Problem: which of the 10 crystals of space group Cm that contain selenium has a minimum direct gap of 0.721 eV, to within 0.060 eV? The minimum direct gap is calculated with PBE in VASP 6.6.1, one candidate at a time.

For reference, earlier calculations provide the formation energy of every candidate:

```
candidate     formation energy (eV/atom)
LuTa2AlSe8                         −0.78
Zn2CdSe2S                          −0.69
Mg7HgSe2S6                         −1.22
Ge2Sb2Te3Se2                       −0.11
SbAs3Te5Se                         −0.04
Ge2Sn2Te3Se                        −0.21
AlGa3Se6                           −0.55
Cd6HgTe6Se                         −0.43
CdPb4Te2Se3                        −0.47
Mg2SeS                             −1.33
```

For crystals of space group Cm that contain selenium, earlier results show the minimum direct gap is mostly smaller where the formation energy is higher. That points the way.

First, SbAs3Te5Se: 0.274 eV. Too low, so Cd6HgTe6Se is tried next, with its lower formation energy of −0.43 eV/atom. Result: 0.264 eV. The result for Cd6HgTe6Se moved away from the target, against the rule of thumb, so the formation energy is not all that counts. The search continues. Since the value falls short of the target, we choose a lower formation energy: Zn2CdSe2S (−0.69 eV/atom), which gives 0.966 eV. From the last two results, a straight line places the target at about −0.60 eV/atom in formation energy. We take AlGa3Se6 (−0.55 eV/atom) and obtain 0.700 eV. The target of 0.721 eV is met by AlGa3Se6 (0.700 eV), after four runs.